One of 10 crystals that contain tin is to be identified whose effective electron mass comes to 0.534 mₑ, within 0.020 mₑ. The candidates are calculated in turn with PBE+D3(BJ) in CP2K 2026.2. Structural relaxation preceded the calculations and was carried out with PBE. The following table lists the candidates together with their minimum direct gap, taken from earlier calculations.

| candidate | structure | minimum direct gap (eV) |
|---|---|---|
| SnC | R3m | 1.42 |
| CsKSnCl6 | F-43m | 2.47 |
| SiGe2SnO8 | Pmmm | 1.33 |
| ZnCdSn2O6 | R3 | 1.16 |
| SrSn2PbO6 | Amm2 | 1.95 |
| Mg4SiSnO8 | F-43m | 3.17 |
| Si2SnCO8 | C2 | 2.90 |
| MgCdSn2O6 | R3 | 1.68 |
| SnSiO4 | P2_1 | 3.12 |
| Ga2Cd3SnO8 | Cm | 0.37 |

The selection relies on a trend found earlier for crystals that contain tin: a larger minimum direct gap mostly accompanies a larger effective electron mass.

For Si2SnCO8, the first candidate, the calculation gives 0.676 mₑ. Since the value is too high, the search moves to a smaller minimum direct gap and takes CsKSnCl6 (2.47 eV), which yields 0.579 mₑ. A straight line through the two latest results reaches the target at a minimum direct gap near 2.27 eV. With 1.95 eV, SrSn2PbO6 is the nearest remaining candidate and gives 0.523 mₑ. The crystal sought has thereby been found, after three runs in total.